Goal: find which of 12 films that contain vanadium has a surface energy of 2.349 J/m², within 0.070 J/m². The surface energy is calculated for one candidate at a time with PBEsol in VASP 6.6.1.

Earlier calculations give the mean nearest-neighbour distance of every candidate:

```json
[
  {"candidate": "V2SiC(11-20)", "crystal structure": "R-3m", "film": "5.7 Å", "mean nearest-neighbour distance (Å)": 2.09},
  {"candidate": "LaVO4(110)", "crystal structure": "I4_1/amd", "film": "7.9 Å", "mean nearest-neighbour distance (Å)": 1.83},
  {"candidate": "TiVO4(100)", "crystal structure": "P-42_1m", "film": "9.1 Å", "mean nearest-neighbour distance (Å)": 1.83},
  {"candidate": "VSi2(0001)", "crystal structure": "P6_222", "film": "4.2 Å", "mean nearest-neighbour distance (Å)": 2.43},
  {"candidate": "Zr2VN3(010)", "crystal structure": "Immm", "film": "8.9 Å", "mean nearest-neighbour distance (Å)": 2.13},
  {"candidate": "VWCN(11-20)", "crystal structure": "R3m", "film": "6.0 Å", "mean nearest-neighbour distance (Å)": 1.94},
  {"candidate": "VSnO4(100)", "crystal structure": "Cmmm", "film": "9.7 Å", "mean nearest-neighbour distance (Å)": 1.91},
  {"candidate": "VMnAs(100)", "crystal structure": "P4/nmm", "film": "8.9 Å", "mean nearest-neighbour distance (Å)": 2.42},
  {"candidate": "V2CO(11-20)", "crystal structure": "R-3m", "film": "8.8 Å", "mean nearest-neighbour distance (Å)": 1.97},
  {"candidate": "Ta2VC3(110)", "crystal structure": "I4/mmm", "film": "8.7 Å", "mean nearest-neighbour distance (Å)": 2.07},
  {"candidate": "NbVO5(010)", "crystal structure": "Cm", "film": "3.7 Å", "mean nearest-neighbour distance (Å)": 1.75},
  {"candidate": "VCo2Sn(110)", "crystal structure": "Heusler", "film": "8.4 Å", "mean nearest-neighbour distance (Å)": 2.39}
]
```

Among films that contain vanadium, a larger mean nearest-neighbour distance has mostly gone with a higher surface energy in earlier results, so that guides which candidate to try. The search begins with V2SiC(11-20), whose surface energy is 2.639 J/m². Since the value is too high, V2CO(11-20) is tried next for its smaller mean nearest-neighbour distance of 1.97 Å. It gives 2.534 J/m². Following a straight line through the last two results, a mean nearest-neighbour distance of about 1.76 Å should fit. NbVO5(010), with 1.75 Å, is the nearest remaining and gives 0.515 J/m². A straight line through the last two results puts the target at a mean nearest-neighbour distance of about 1.95 Å. Of those left, VWCN(11-20) comes nearest (1.94 Å) and gives 2.372 J/m². Found after four runs: this crystal is within the tolerance of the target value.